Target: an ionisation energy of 4.91 eV, within 0.20 eV. Candidates: 13 films with (111) faces. Method: r2SCAN in VASP, one candidate at a time. Earlier calculations provide the band gap for all candidates, as listed here.

```
candidate,crystal structure,film,band gap (eV)
Si3Cl(111),–,"9 Å, H-capped, Cl at the surface",1.2
CeO2(111),fluorite,6.3 Å,2.1
Si(111),diamond,"15.7 Å, H-capped",1.1
Ca2Si(111),antifluorite,8.3 Å,1.1
Rb2SnCl6(111),Fm-3m,17.5 Å,3.2
Cs2ZrI6(111),Fm-3m,20.0 Å,2.2
Cs2SnCl6(111),Fm-3m,6.0 Å,3.5
Si3F(111),–,"9 Å, H-capped, F at the surface",1.1
Cs2SnBr6(111),Fm-3m,6.2 Å,2.3
Mg2Sn(111),antifluorite,15.6 Å,0.5
Rb2SnBr6(111),Fm-3m,18.4 Å,1.8
Cs2SeBr6(111),Fm-3m,18.5 Å,2.2
Ba2Si(111),antifluorite,18.5 Å,0.3
```

Earlier results for films with (111) faces show that those with a larger band gap mostly have a higher ionisation energy. This guides the choice.

The search begins with Mg2Sn(111), which gives 3.40 eV. The result is below the target. Next is Si3Cl(111), whose band gap is larger, at 1.2 eV. It gives 5.85 eV. Too high. We pick a candidate with a smaller band gap, Si(111) (1.1 eV). The result is 4.88 eV. This crystal is the match. The search took three runs.